Finding a crystal with a set band gap among crystals that contain scandium

Goal: find among 16 crystals that contain scandium a crystal whose band gap is 2.32 eV, within 0.10 eV. Each candidate was calculated separately with r2SCAN in VASP 6.6.1.

The mean nearest-neighbour distance of each candidate was already known from earlier calculations and is listed below.

\begin{tabular}{lrr}
\hline
candidate & structure & mean nearest-neighbour distance (Å) \\
\hline
ScInAg2S4 & P222\_1 & 2.4826 \\
YScC3N6 & Cm & 1.4121 \\
Sc3Hf & P-6m2 & 3.1691 \\
Sc5Al3N8 & R-3m & 2.1527 \\
KScF4 & I-4m2 & 2.0501 \\
ScAlGa3InN6 & R3 & 1.9490 \\
Sc2Zr2O7 & Fd-3m & 2.1065 \\
Sc3C2I & P-3m1 & 2.4375 \\
Sc2Ga3InN6 & P-3m1 & 2.1778 \\
ScNbPb2O6 & Pmm2 & 2.0405 \\
ScInN2 & P-3m1 & 2.2854 \\
Sc3AlO & Pm-3m & 2.3718 \\
ScIn3N4 & P-43m & 2.1294 \\
Y2Sc2AlInAs6 & P2/m & 2.7825 \\
Sc5ZrGaTe2 & Amm2 & 2.8788 \\
Sc6TlSnB2 & Fm-3m & 2.5254 \\
\hline
\end{tabular}

For crystals that contain scandium, earlier results indicated that the band gap is mostly smaller where the mean nearest-neighbour distance is larger. The choice was guided by this.

A first calculation for KScF4 gave 6.46 eV. The value was above the target. We moved to a larger mean nearest-neighbour distance and took Sc3Hf (3.1691 Å), which gave 0.00 eV. Joining the last two results by a straight line gave a mean nearest-neighbour distance of about 2.7672 Å. We took Y2Sc2AlInAs6, the nearest remaining candidate at 2.7825 Å, and got 0.00 eV. The value was below the target. We moved to a smaller mean nearest-neighbour distance and took Sc2Ga3InN6 (2.1778 Å), which gave 1.91 eV. The result fell short of the target, so we went to Sc2Zr2O7, whose mean nearest-neighbour distance of 2.1065 Å is smaller. It gave 2.34 eV. Sc2Zr2O7 gave 2.34 eV, which met the target. That was five runs in total.